## Searching crystals that contain carbon for a target density

Target: a density of 12.8 g/cm³ ± 0.3 g/cm³, sought among 10 crystals that contain carbon. Each candidate is a separate PET-OMAD-S calculation in UPET 0.3.1. The candidates and their previously known mean atomic mass are listed here.

```
candidate,structure,mean atomic mass (u)
TiTaNb2C4,I-4m2,57.83
Sr6SeCN2,P4/mmm,64.47
BaCSNCl,P2_1/m,46.17
TaNbWC3,I4mm,82.29
Hf3Nb3C4,P3m1,86.22
TiNb2CN2,Imm2,45.62
NaCNO,R3m,16.25
Si3Sn2C,I-4m2,55.61
BaMgC2O6,R-3c,28.17
Ti2TaMoC4,R3m,52.58
```

For crystals that contain carbon, earlier results link a higher mean atomic mass to a higher density in most cases, so candidates were chosen with this in mind. First candidate: Ti2TaMoC4, 8.5 g/cm³. With the result too low, the next choice is TaNbWC3, which has a higher mean atomic mass (82.29 u). The calculation gives 12.7 g/cm³. As this is close enough to the target of 12.8 g/cm³, no further crystals were examined.